The task in this entry is to find, among 11 films with (110) faces, one whose ionisation energy is 5.9 eV within 0.1 eV. Each candidate is calculated separately with PBE0@PBE in GPAW 26.7.0. Before these calculations I relaxed the crystal structures with a different method, PBE.

Earlier calculations give the following values of band gap for the candidates.

| candidate | crystal structure | film | band gap (eV) |
|---|---|---|---|
| CdS(110) | zinc blende | 10.5 Å | 3.1 |
| BN(110) | zinc blende | 5.1 Å | 4.8 |
| KI(110) | CsCl type | 15.4 Å | 4.7 |
| SiSe2(110) | I-42d | 12.1 Å | 3.7 |
| TaAlO4(110) | C2/m | 10.9 Å | 6.4 |
| SnS2(110) | I-42d | 6.5 Å | 3.4 |
| TlI(110) | rock salt | 12.6 Å | 3.5 |
| InP(110) | zinc blende | 16.9 Å | 2.1 |
| Cs2GeF6(110) | Fm-3m | 9.7 Å | 8.9 |
| AlN(110) | rock salt | 12.9 Å | 3.1 |
| Rb2K3Cl5(110) | – | 11 Å, Rb at the surface | 6.2 |

For films with (110) faces, earlier results show that a higher ionisation energy mostly comes with a larger band gap. This guides my choice among the candidates.

For Cs2GeF6(110), the first candidate, the result is 10.3 eV.

To bring the value down I take InP(110), whose band gap of 2.1 eV is smaller. It yields 5.9 eV.

So this is the crystal the search was meant to find.